Using VASP and PBEsol, we look for the biaxial strain in the (0001) plane at which the calculated strain normal to the plane of AlGa2InO6 (P-3m1) equals 0.84 %, allowing a deviation of 0.08 %. The calculations in this exercise can only be run at the following settings: -1, -0.5, +0.5 and +1 %.

A first run at +0.5 % gives a value of -0.41 %. Since the value is too low and a crystal that is stretched in a plane usually gets thinner across it, there is no need to test settings on the other side. The next run, at -1 %, produces 0.80 %. This result is within the tolerance, which completes the search.